At which strain along [001] under uniaxial stress does the mean nearest-neighbour distance of Ba3ZrTi2O9 (P4mm) come to 2.1738 Å, within 0.0009 Å? We answer this with MACE-MPA-0+D3(BJ) calculations in MACE. Runs are possible only at -1, -0.5, 0, +0.5 and +1 %.

Starting at 0 % gives 2.1621 Å. This falls short of the target. To learn the direction, we run at +0.5 % and get 2.1605 Å. The last step moved away from the target. At -0.5 %, on the other side, the result is 2.1649 Å. Still short of the target after a step in the right direction. The next run, at -1 %, gives 2.1740 Å. With 2.1740 Å at -1 %, the target is met after four runs. Exactly 2.1738 Å would follow at about -0.989 %, interpolating between the runs.